**Pressure as a control on the volume per atom of Sr2CaWO6 (Fm-3m)**

We search for the pressure that brings the volume per atom of Sr2CaWO6 (Fm-3m) to 13.618 Å³ within 0.040 Å³, using PET-MAD-S 1.6+D3(BJ) in UPET. Runs are available at 0, 2, 4, 6 and 8 GPa and at no other setting.

At 8 GPa, the first calculation yields 13.213 Å³. It is known that pressure lowers the volume per atom. As the present result is too low, the search continues with 6 GPa and finds 13.375 Å³. Still short of the target, we push on in the same direction to 4 GPa, which gives 13.549 Å³. The change points the right way but falls short. We go on to 2 GPa and obtain 13.737 Å³. Between 2 GPa and 4 GPa, two adjacent settings, the result passes through 13.618 Å³. Neither setting comes within the tolerance, and the search ends here. 4 GPa lies closest with 13.549 Å³. A straight line through both results meets the target at about 3.3 GPa.

The table that follows summarizes the runs above, ordered as we make them.

| pressure (GPa) | volume per atom (Å³) |
|---|---|
| 8 | 13.213 |
| 6 | 13.375 |
| 4 | 13.549 |
| 2 | 13.737 |